To identify a crystal with a formation energy of -1.57 eV/atom (tolerance 0.06 eV/atom) among 12 crystals that contain scandium, PET-OMAD-S calculations were run in UPET for one candidate at a time.

The following table gives the mean atomic mass of each candidate, which was available beforehand.

```
candidate	mean atomic mass (u)
ScIn2N3 (P-3m1)	53
LaScSb (I4/mmm)	102
YSc6N7 (R-3m)	33
ScCuTeS (Pmm2)	67
MgSc2AlAg4 (P4/mmm)	72
YSc3InN5 (Cm)	41
LaSc6InN8 (C2/m)	40
LaSc6AlN8 (C2/m)	34
ScAl2B5As8 (Cm)	47
La3ScSi4Ge4 (C222)	72
Y2Sc4AlN7 (Imm2)	34
Lu2Sc2Ga2InN7 (Imm2)	57
```

Among crystals that contain scandium, earlier results showed that the formation energy was mostly higher where the mean atomic mass was higher, and candidates were chosen accordingly. A first calculation for La3ScSi4Ge4 yielded a formation energy of -0.57 eV/atom. Since the value exceeded the target, the next candidate had a lower mean atomic mass. This was LaSc6InN8 (40 u), which gave -1.55 eV/atom. This value agreed with the target of -1.57 eV/atom within the tolerance, and the crystal was taken as the one sought.